Matching a minimum direct gap within crystals of four elements

We search 8 crystals of four elements for a minimum direct gap of 1.7 eV within 0.1 eV, running PBEsol in the unnamed code for one candidate after another.

For each candidate, the formation energy is already known from previous calculations:

| candidate | structure | formation energy (eV/atom) |
|---|---|---|
| Be2SiSnP4 | I-4 | -0.30 |
| Mg2Cd3Te3Se2 | Cm | -0.67 |
| HfSnPb2O6 | P4/mmm | -1.99 |
| ThCuAgS3 | Cmcm | -1.01 |
| Ba2TaAlO6 | P4/mmm | -3.07 |
| Li2GaBO4 | C2/m | -1.87 |
| ZnCd3SeS3 | R3m | -0.65 |
| Ga2CuPS2 | I-4m2 | -0.53 |

The choice of candidate follows a trend seen in earlier results for crystals of four elements: a higher formation energy mostly comes with a smaller minimum direct gap.

Starting with Mg2Cd3Te3Se2, we obtain a minimum direct gap of 1.1 eV.

The result is below the target. We move to a lower formation energy and try ThCuAgS3 (-1.01 eV/atom), which gives 1.7 eV.

With this result, the sought crystal is found and the search is complete.